Search for the biaxial strain in the (111) plane that gives CdSe (zinc blende) the wanted maximum zone-centre phonon frequency without LO shift

The aim is to find the biaxial strain in the (111) plane at which CdSe (zinc blende) has a maximum zone-centre phonon frequency without LO shift of 167.87 cm⁻¹ (within 0.50 cm⁻¹), using PBEsol calculations carried out with VASP 6.6.1. Only the settings -1.5, -0.75, 0, +0.75 and +1.5 % were accessible in the calculations.

Starting at −0.75 %, the calculation yields 170.60 cm⁻¹. One value that is too high does not indicate how the setting should change, so 0 % is tried next and gives 167.87 cm⁻¹. With this value inside the tolerance, the search is complete.